Question: at which biaxial strain in the (001) plane does GeSnO4 (Cmmm) reach a minimum direct gap of 0.751 eV, to within 0.010 eV? The answer comes from PBEsol calculations run in GPAW 26.7.0. The available runs cover -1, 0, +1 and +2 %, and nothing in between or beyond.

At 0 %, the first result is 0.928 eV. The target is lower than that, but one point isn't enough to know which way to go. A run at -1 % gives 1.035 eV.

The last two points, joined by a straight line, hit the target at about +1.7 %. At +2 %, the nearest setting on offer, the result is 0.749 eV. This lands within the tolerance around the target of 0.751 eV, so no further runs are needed.